We look for a crystal among 10 crystals of space group Pnma that contain bromine whose formation energy is -1.48 eV/atom, to within 0.06 eV/atom. Each candidate is calculated in turn with r2SCAN, using VASP.

The table below gives the volume per atom of the candidates, as obtained in earlier calculations.

| candidate | volume per atom (Å³) |
|---|---|
| CsBaBr3 | 41.776 |
| CsSnBr3 | 37.391 |
| CaInBr3 | 33.735 |
| MgInBr3 | 29.337 |
| CsSrBr3 | 39.281 |
| InCdBr3 | 30.935 |
| BiSeBr | 31.986 |
| TlPbBr3 | 33.858 |
| BaBr2 | 34.501 |
| CsPbBr3 | 38.459 |

For crystals of space group Pnma that contain bromine, previous results indicate that the formation energy is mostly lower where the volume per atom is larger. This trend is used to choose candidates.

1. We start with CsBaBr3, which gives -2.45 eV/atom.
2. To bring the value up, we go to a smaller volume per atom. The candidate CsSnBr3, at 37.391 Å³, gives -1.47 eV/atom.

This crystal therefore meets the requirement, which completes the search.